**Thickness of a film with (001) faces as a means of setting the band gap of Mg2ZnO3 (Immm)**

Using VASP at the PBEsol level, we search for the thickness of a film with (001) faces at which Mg2ZnO3 (Immm) attains a band gap of 1.482 eV, to within 0.020 eV. No settings other than 4.5, 9, 13.5 and 17.9 Å were included in the calculations.

At 4.5 Å, the first run returns 0.400 eV. With the extreme setting yielding an insufficient value in the first run, the remaining candidates all lie on a single side. The subsequent calculation at 9 Å returns 1.338 eV. The last step moved in the right direction but not far enough, so the next run is at 17.9 Å, further along. It gives 1.495 eV. Agreement with 1.482 eV is thus achieved within the tolerance, concluding the search after three runs.